## Searching among crystals of space group Pc that contain oxygen for a chosen maximum zone-centre phonon frequency without LO shift

Here the search runs over 9 crystals of space group Pc that contain oxygen: the aim is a maximum zone-centre phonon frequency without LO shift of 936.4 cm⁻¹, within 10.0 cm⁻¹, and each candidate is calculated on its own with MACE-MPA-0 in MACE. The table that follows sets out the bulk modulus for each candidate, taken from earlier calculations.

\begin{tabular}{lr}
\hline
candidate & bulk modulus (GPa) \\
\hline
BeAg2SiO4 & 115.24 \\
ZrGeO4 & 166.78 \\
TaAsP4O10 & 41.13 \\
LuTaO4 & 148.92 \\
TaSbP4O10 & 44.41 \\
SnSiO4 & 38.16 \\
TiVO4 & 155.62 \\
TaBiP4O10 & 43.38 \\
HfVO4 & 191.43 \\
\hline
\end{tabular}

The choice is guided by what earlier results show for crystals of space group Pc that contain oxygen: those with a higher bulk modulus mostly have a lower maximum zone-centre phonon frequency without LO shift. The first candidate is HfVO4, with a maximum zone-centre phonon frequency without LO shift of 656.6 cm⁻¹. The last result is too low. Going to a lower bulk modulus means TaSbP4O10, with 44.41 GPa, and its result is 934.2 cm⁻¹. That settles it: this is the crystal that meets the target of 936.4 cm⁻¹.